# Crystals that contain germanium screened by minimum direct gap

Here 9 crystals that contain germanium are searched for a minimum direct gap of 1.050 eV, within 0.050 eV. LDA runs in SIESTA take them one after another. Geometries were taken from rev-vdW-DF2 relaxations done before these calculations.

Candidates with their known mean atomic mass:

| candidate | structure | mean atomic mass (u) |
|---|---|---|
| GeBiSb3Te7 | P3m1 | 128.3 |
| GePbO2 | Cm | 78.0 |
| Ge2SeS | P2_1/m | 64.1 |
| ScGe2SbSe5 | P3m1 | 78.5 |
| MgGeTe3 | Pm | 95.9 |
| Sc2Ge2Te5 | P-3m1 | 97.0 |
| Ge2SeS | Pmc2_1 | 64.1 |
| GeSnO2 | P4mm | 55.8 |
| GeSe | Pnma | 75.8 |

For crystals that contain germanium, a higher mean atomic mass has mostly come with a smaller minimum direct gap in earlier results, and the choice uses this.

1. First up: GeBiSb3Te7. Result: 0.167 eV.
2. Too low. A crystal with a lower mean atomic mass comes next: MgGeTe3, at 95.9 u. It gives 0.263 eV.
3. To bring the value up, the next candidate has a lower mean atomic mass: Ge2SeS (P2_1/m) (64.1 u). It returns 1.026 eV.

With this result, the crystal sought is identified.